For GaCu6Sb (Pmm2), the pressure is sought at which the lattice parameter a amounts to 4.12 Å, with a tolerance of 0.01 Å. Calculations with PBEsol in VASP serve to find it. The settings open to calculation are restricted to 0, 5, 10 and 15 GPa.

A value of 4.19 Å results from the first run, at 0 GPa. The value obtained so far is too high. Since pressure usually shortens the lattice parameters, the next run is made at 10 GPa, which gives 4.13 Å. With this result the target of 4.12 Å is reached within the tolerance, and the search is ended.